Which share of Ge replaced by Hf gives the wanted lattice parameter b for Si3Ge3N8 (Pm)

I looked for the share of Ge replaced by Hf at which Si3Ge3N8 (Pm) has a lattice parameter b of 3.1674 Å, within 0.0080 Å. The runs used PET-OMat-S in UPET. The calculations can only be done at 0, 33.3, 66.7 and 100 %, so those are the values to pick from.

I began with a run at 0 %. It came out at 3.0149 Å. The first run used a setting at one end of the range, and its value was too low. So only settings on one side are left. Next I tried 66.7 %. It gives 3.0999 Å. The step helped but fell short. So I went further, to 100 %. That gave 3.1667 Å. This lies within the tolerance of the target. The search took three runs.